## Pressure needed for a chosen lattice parameter c in MgZn2SnO4 (C2/m)

The question is which pressure gives MgZn2SnO4 (C2/m) a lattice parameter c of 5.903 Å, within 0.020 Å. It was answered by calculations with SevenNet-0 in SevenNet 0.13.0. Calculations are available only at the following settings: 0, 4, 8 and 12 GPa.

At 0 GPa, the starting point, the result is 6.248 Å.
The value so far is too high. Since pressure usually shortens the lattice parameters, the next setting to try is 8 GPa, which gives 5.994 Å.
A straight-line estimate through the last two runs lands at about 10.9 GPa. Since 12 GPa is the nearest available setting, that was run next, giving 5.898 Å.
That is close enough to the target of 5.903 Å, and the search ends.